The task is to find the biaxial strain in the (001) plane at which Li3Sb (Fm-3m) has a strain normal to the plane of 2.334 %, to within 0.400 %. The calculations use CHGNet 0.3.0 in the chgnet package. The choice of settings is limited to -1.6, -0.8, +0.8 and +1.6 %.

We start at +1.6 % and obtain −4.131 %.

The value so far is too low. Since a crystal that is stretched in a plane usually gets thinner across it, the next run uses +0.8 %. It gives −2.555 %.

The last two runs define a line that meets the target near −1.68 %. Running at −1.6 %, the nearest setting, gives 4.005 %.

The linear estimate from the last two runs is about −0.99 %. We use the closest setting, −0.8 %, and get 2.221 %.

This falls within the tolerance. The search is complete after four runs.